# Strain along [1-100] under uniaxial stress needed for a chosen volume per atom in LiTaO3 (R3c)

Which strain along [1-100] under uniaxial stress brings the volume per atom of LiTaO3 (R3c) to 10.657 Å³? We accept results within 0.009 Å³. Each run is done with VASP 6.6.1 at the r2SCAN level. Runs are only possible at -1, 0, +1 and +2 %.

We start at +1 %. The result is 10.588 Å³.

So far the result is too low. From physics, stretching a crystal usually gives it more volume. The next setting is chosen on the side this points to. +2 % gives 10.653 Å³.

This matches 10.657 Å³ within the tolerance. No further runs are needed.